# A target Debye temperature among crystals that contain nitrogen

Goal: find, among 10 crystals that contain nitrogen, a crystal whose Debye temperature is 675.58 K within 10.00 K. Calculations use PBE+D3(BJ) in VASP 6.6.1, one candidate at a time. Known volumes per atom of the candidates, taken from earlier calculations:

```
candidate    structure  volume per atom (Å³)
InN        zinc blende                  15.8
B2PN                Cm                   9.6
GaN        zinc blende                  11.5
Al2PN              R3m                  14.9
ZnSiN2             R3m                  10.5
ZnSiN2            P3m1                  10.5
InN          rock salt                  12.7
CaMgHN          I4_1md                  13.0
GaN           wurtzite                  11.5
InN           wurtzite                  15.8
```

Earlier results for crystals that contain nitrogen show that those with a larger volume per atom mostly have a lower Debye temperature. This guides the choice among the candidates.

For B2PN, the first candidate, the calculated Debye temperature is 966.42 K.

Above target, so the next pick is CaMgHN, whose volume per atom, 13.0 Å³, is larger. Result: 672.59 K.

Found it. This crystal meets the tolerance after two runs.